We searched among 10 films that contain gallium for one with an electron affinity of 3.90 eV, within 0.01 eV, calculating the electron affinity of one candidate at a time with RPBE in VASP 6.6.1. The calculations started from structures that had been relaxed with PBE.

Each candidate's band gap had been calculated earlier. The values were as follows.

```
candidate         crystal structure    film  band gap (eV)
GaInSbAs(11-20)                 R3m   8.8 Å          0.763
GaAlSb2(11-20)                  R3m   4.4 Å          1.219
GaIn4As5(010)                  Imm2  10.8 Å          0.632
AlGa2N3(11-20)                 P3m1   8.0 Å          1.644
Al2Ga3As5(100)                 Imm2   8.1 Å          1.207
GaAs(11-20)                wurtzite  10.1 Å          1.178
AlGaInAs3(010)                 Imm2   4.2 Å          1.403
AlGa2As3(100)                  Imm2  10.2 Å          0.902
Ga2SbAs(11-20)                  R3m   8.5 Å          0.820
Ga2InAs2P(11-20)               P3m1  10.3 Å          1.021
```

Earlier data on films that contain gallium showed a larger band gap mostly paired with a smaller electron affinity. The next candidate was chosen with this in mind.

Starting with GaAs(11-20), we found an electron affinity of 3.85 eV. Since the value was below the target, the search moved to a smaller band gap with AlGa2As3(100), at 0.902 eV, which gave 4.09 eV. Since the last result was too high, a candidate with a larger band gap was taken. For Ga2InAs2P(11-20) (1.021 eV), 3.89 eV was obtained. This crystal fell within the tolerance, so the search was complete after three runs.